The strain along the line at right angles to a shortest lattice vector under uniaxial stress at which the minimum direct gap of BiSbTe2Se (single layer) equals 0.935 eV within 0.008 eV is sought. Calculations are carried out with RPBE+D3 in GPAW. Only the settings 0, +0.8, +1.6 and +3.2 % are available for runs.

A first calculation at 0 % yields 1.089 eV. Because the first run was placed at the end of the available range and its value was too high, the search is restricted to the settings on one side. The next run uses +1.6 %, and 1.030 eV is obtained.

To continue the change that moved the value toward the target, the next run is placed at +3.2 %. The result is 0.930 eV. This result is accepted as within the tolerance, and the search is concluded. Interpolating between the calculated points, the setting for exactly 0.935 eV is estimated to be about +3.120 %.